To find the biaxial strain in the (001) plane that brings the density of InN (rock salt) to 8.590 g/cm³ (within 0.010 g/cm³), I ran a series of PBEsol calculations in VASP 6.6.1. I can only run the calculations at -2.4, -1.6, -0.8 and 0 %, so the answer has to come from one of those settings.

First I tried 0 %. That gives 8.510 g/cm³. So far the value is too low. We know that stretching a crystal usually lowers its density, so the next setting I tried was -0.8 %. It gave 8.586 g/cm³. That meets the target within the tolerance, after two runs.